We want the strain along [110] under uniaxial stress at which the mean nearest-neighbour distance of NaGe5 (P-42_1m) comes to 2.566 Å, give or take 0.001 Å. Calculations with MACE-MPA-0 in MACE should tell us. The choice is restricted to the settings we can actually run, which are -2, -1, 0, +1 and +2 %.

Starting point: 0 %, which gives 2.571 Å. So far the result is too high. We know that stretching a crystal usually moves its atoms apart, so that points to -2 % as the next setting. It gives 2.561 Å.

From the last two runs, a linear estimate lands at about -1.0 %. The closest setting we can use is -1 %. Result: 2.566 Å. Good enough: it is inside the tolerance band around 2.566 Å, so no further runs are needed.